**Lattice parameter c of ZnAlGaSe4 (I-4) as a function of pressure**

Target: a lattice parameter c of 10.7625 Å for ZnAlGaSe4 (I-4), within 0.0060 Å. Setting varied: pressure. Method: LDA in VASP 6.6.1. The data set covers 0, 0.5, 1 and 2 GPa and no other settings.

Run 1 is at 0 GPa. The result is 10.7907 Å.

The last value was too high. It is known that pressure usually shortens the lattice parameters. The next run therefore uses 1 GPa, and the result is 10.7324 Å.

By a straight line through the last two points, the target lies at about 0.48 GPa. Nearest setting: 0.5 GPa. Result: 10.7609 Å.

That is within the tolerance. In total the search took three runs.